For GaBAs2 (R3m), we look for the biaxial strain in the (0001) plane that gives a band gap of 0.47 eV, to within 0.01 eV. Each run is an r2SCAN calculation in VASP 6.6.1. Only the settings -2.25, -1.5, -0.75 and 0 % are open to calculation, and no values in between can be tried.

The search opens with a run at 0 %, which gives 0.60 eV. An extreme setting was used first, and it produced a value above what we want. The search can only go one way from there. The next run, with -0.75 %, gives 0.57 eV. We moved in the right direction, but too little. The next run, further on at -2.25 %, gives 0.34 eV. A linear estimate from the last two runs puts the target near -1.40 %. The nearest setting we can use is -1.5 %, and it gives 0.47 eV. This is within the tolerance, and the search ends here after four runs.